# Which biaxial strain in the (0001) plane gives the wanted band gap for GaInP2 (P3m1)

I looked for the biaxial strain in the (0001) plane at which GaInP2 (P3m1) has a band gap of 0.694 eV, within 0.030 eV. The runs used PBEsol in VASP. The calculations can only be done at -3, -1.5, 0, +1.5 and +3 %, so those are the values to pick from.

I began with a run at 0 %. It came out at 0.454 eV.
The value was too low. With one point I didn't know the direction, so I tried -1.5 %. That gave 0.600 eV.
Drawing a straight line through the last two points gives about -2.5 %. The closest I could run was -3 %, which gave 0.674 eV.
This lies within the tolerance of the target. The search took three runs.